The goal is a band gap of 3.50 eV, within 0.02 eV, for Al3InO6 (R3). The setting to adjust is the biaxial strain in the (11-20) plane, and each run uses PBEsol in VASP. The settings that can be run are -1.5, 0, +1.5 and +3 %, and nothing in between.

Starting at 0 %, the result is 3.63 eV. With the result above the target and only one run done, the direction is unclear. A run at +3 % gives 3.32 eV. A straight line through the last two runs reaches the target at about +1.3 %. The nearest available setting is +1.5 %, which gives 3.49 eV. That is close enough to 3.50 eV to lie within the tolerance, so the search stops after three runs.